Using UPET 0.3.1 at the PET-OMat-S level, we search for the strain along [11-20] under uniaxial stress at which the volume per atom of TaNbN2 (P-6m2) equals 11.22 Å³ within 0.01 Å³. Calculations could be carried out only at 0, +1.5, +3 and +4.5 %.

An initial calculation at 0 % yields 11.03 Å³. The value obtained so far is too low. Since stretching a crystal usually gives it more volume, the next run used +1.5 %, which gave 11.12 Å³. A straight line through the last two runs reaches the target at approximately +3.2 %. The nearest available setting, +3 %, gives 11.22 Å³. With this result inside the tolerance, the search is complete after three runs in total.